### Adjusting pressure to reach a target Fermi velocity in CuSbS2 (R3m)

This section finds the pressure at which the Fermi velocity of CuSbS2 (R3m) comes to 4.96 ×10⁵ m/s, within 0.02 ×10⁵ m/s, using calculations with PBEsol in VASP 6.6.1. Calculations are available only at 0, 2, 4 and 8 GPa.

The search begins at 4 GPa, which gives 5.02 ×10⁵ m/s. This is above the target. One run does not show which way to go, so a second run is made at 0 GPa. It gives 4.81 ×10⁵ m/s. A straight line through the last two runs reaches the target at about 2.9 GPa. The nearest available setting is 2 GPa, which gives 4.95 ×10⁵ m/s. That is close enough to the target of 4.96 ×10⁵ m/s, and the search stops here.